A density of states near the Fermi level of 0.607 states/eV per atom, within 0.010 states/eV per atom, is sought among 10 crystals that contain iron. For this purpose, the candidates are calculated individually with the unnamed code at the r2SCAN level. The following table lists the mean nearest-neighbour distance of the candidates as determined in earlier calculations.

```
candidate   structure  mean nearest-neighbour distance (Å)
LaFeAsO        P4/nmm                               2.3377
FePt           P4/mmm                               2.6842
MnFe3      Cu3Au type                               2.6254
FeSi        CsCl type                               2.3616
SrLaFe2O5      P4/mmm                               2.1242
VFeO3             R3c                               1.9328
FeCuSi4          R-3m                               2.2876
InFeAsN          P3m1                               2.0847
Fe3Mo3Sn2       P-6m2                               2.6193
Fe3Re        P6_3/mmc                               2.4707
```

Candidates were chosen with reference to earlier results for crystals that contain iron, which show that a larger mean nearest-neighbour distance mostly goes with a higher density of states near the Fermi level.

The calculation for FeCuSi4, chosen as the first candidate, gives 0.276 states/eV per atom.

This result is too low, so a crystal with a larger mean nearest-neighbour distance is taken next: FePt, with a mean nearest-neighbour distance of 2.6842 Å. It gives 0.610 states/eV per atom.

For FePt, the calculated 0.610 states/eV per atom meets the target of 0.607 states/eV per atom, so no further candidates are calculated.